Goal: find the biaxial strain in the (001) plane at which the volume per atom of Ni2Cu5 (C2/m) reaches 11.509 Å³, within 0.010 Å³. Calculated with CHGNet 0.3.0 in the chgnet package. The available settings are 0, +1.2, +2.4 and +3.6 %. Nothing in between can be run.

Started at +2.4 %. Result: 11.575 Å³. The result is too high. From physics, stretching a crystal usually gives it more volume. So the search goes to +1.2 %. It gives 11.502 Å³. This is within the tolerance of the target. The search ends.